Using PBE+D3(BJ) in Quantum ESPRESSO 7.5, I look for the pressure at which AsF5 (I4/m) reaches a minimum direct gap of 3.80 eV, within 0.01 eV. Runs are available at 0, 0.5, 1, 1.5 and 2 GPa and at no other settings.

I start at 0 GPa and obtain 3.76 eV. My first run used the setting at one end of the range, and its result came out too low. That leaves only settings on one side, so I ran 1 GPa next, which gives 3.80 eV. It matches the target of 3.80 eV within the tolerance. Search complete.